A target formation energy among crystals that contain cadmium

This search covers 8 crystals that contain cadmium. The goal is a formation energy of -0.53 eV/atom, within 0.04 eV/atom. Each candidate is calculated in turn with PBEsol in Quantum ESPRESSO 7.5.

For reference, the table gives the mean nearest-neighbour distance of all candidates. The numbers are from earlier calculations.

<table>
<tr><th>candidate</th><th>structure</th><th>mean nearest-neighbour distance (Å)</th></tr>
<tr><td>K4CdAs2</td><td>R-3m</td><td>2.9674</td></tr>
<tr><td>Hf3CdN4</td><td>Pm-3m</td><td>2.2735</td></tr>
<tr><td>CdTiO3</td><td>R-3c</td><td>2.0090</td></tr>
<tr><td>NaLaZn2Cd2P4</td><td>Pm</td><td>2.5776</td></tr>
<tr><td>ScCd3</td><td>P6_3/mmc</td><td>3.0040</td></tr>
<tr><td>BaSrCdAs2</td><td>P3m1</td><td>2.9777</td></tr>
<tr><td>Zn3BeCd3Se7</td><td>R3m</td><td>2.4333</td></tr>
<tr><td>MnCdSeS</td><td>Cm</td><td>2.4603</td></tr>
</table>

Candidates are chosen with one trend in mind. In earlier results for crystals that contain cadmium, those with a larger mean nearest-neighbour distance mostly show a higher formation energy.

First, ScCd3 is calculated. It gives -0.26 eV/atom. This lies above the target. Next is K4CdAs2, whose mean nearest-neighbour distance is smaller, at 2.9674 Å. Its result is -0.40 eV/atom. The last result is too high. A smaller mean nearest-neighbour distance should help, so NaLaZn2Cd2P4 (2.5776 Å) is calculated. It gives -0.51 eV/atom. The result is within the tolerance of the target. This crystal is the answer, found after three runs.